### Finding the strain along [010] under uniaxial stress at which Si5GeN8 (Pm) reaches a target band gap

The task is set for Si5GeN8 (Pm). At which strain along [010] under uniaxial stress does its band gap come to 4.332 eV, within 0.020 eV? Calculations with r2SCAN in VASP are used to answer this. Runs are possible only at -1, 0, +1 and +2 %.

At 0 %, a first value of 4.673 eV is obtained.
Too high a value is obtained. One run does not show the direction. A second run is therefore made at +2 %, with 4.344 eV.
The tolerance is met, so no further runs are needed.